The question is at which pressure the Fermi velocity of Pb (fcc) reaches 14.76 ×10⁵ m/s, within 0.03 ×10⁵ m/s. I answered it with PBEsol calculations in GPAW 26.7.0. We can only run at 0, 1, 2 and 3 GPa, which means the closest match among those is the best we can report.

The first run, at 0 GPa, gives 14.34 ×10⁵ m/s. That first value was too low, and because it came from the setting at the edge of the range, there's just one direction left to try. 1 GPa came next and gave 14.56 ×10⁵ m/s. Drawing a straight line through the last two results puts the target at roughly 1.9 GPa. The closest available setting, 2 GPa, gives 14.76 ×10⁵ m/s. This one is inside the tolerance, which ends the search.